One at a time, candidates from 12 crystals that contain gold are calculated with MACE-MPA-0 in MACE, until one shows a density of 6.1 g/cm³ within 0.1 g/cm³.

Below, each candidate is listed with its mean atomic mass, which is known beforehand.

| candidate | mean atomic mass (u) |
|---|---|
| In2Au2SnSb (P-4m2) | 144.0 |
| YAuSb2 (P4/nmm) | 132.3 |
| Ga4InAuSe8 (F-43m) | 87.3 |
| InAu2Sb (Pmmn) | 157.6 |
| NiCu3Au2Sn2 (Pm) | 110.1 |
| CrAuO2 (R-3m) | 70.2 |
| NdAu2Si2 (I4/mmm) | 118.9 |
| CuAu3Sn4 (P-3m1) | 141.2 |
| CaAu2O4 (I4_1/a) | 71.1 |
| TaAu7 (Im-3m) | 195.0 |
| AuSn4 (I4_1/a) | 134.4 |
| NdFeAuSi3 (P-6m2) | 80.2 |

Earlier results for crystals that contain gold show that those with a higher mean atomic mass mostly have a higher density. This guides the choice of the next candidate.

1. First, InAu2Sb is calculated. Its density is 11.0 g/cm³.
2. To bring the value down, a crystal with a lower mean atomic mass is chosen: Ga4InAuSe8, at 87.3 u. It gives 6.1 g/cm³.

Since the value is within the tolerance, this crystal is the answer, and no further crystals need to be checked.